**Identifying, among crystals of two elements, a crystal with a specified Fermi velocity**

Which of 10 crystals of two elements has a Fermi velocity of 4.9 ×10⁵ m/s, to within 0.2 ×10⁵ m/s? To answer this, the Fermi velocity is calculated with LDA in FLEUR for one candidate at a time. Relaxation of the crystal structures was carried out in advance with PBE+D3(BJ).

For each candidate, the mean atomic mass is already available and is listed below.

```
candidate         mean atomic mass (u)
PtSn2 (P-3m1)                   144.17
NbO2 (CdI2 type)                 41.63
NbSe2 (R-3m)                     83.62
MoN (NiAs type)                  54.98
CoS (P4/nmm)                     45.50
InAs (P4/nmm)                    94.87
TaTe2 (R-3m)                    145.38
NbS2 (R-3m)                      52.34
NiS (P4/nmm)                     45.38
NbO2 (R-3m)                      41.63
```

Earlier results for crystals of two elements show that those with a higher mean atomic mass mostly have a higher Fermi velocity, and this guides the choice of candidates. The search begins with NbS2, whose Fermi velocity is calculated to be 4.6 ×10⁵ m/s. This result is too low, so a crystal with a higher mean atomic mass is taken next: NbSe2, with a mean atomic mass of 83.62 u. It gives 4.7 ×10⁵ m/s. Accordingly, this is the crystal that was looked for, and no further candidates need be examined.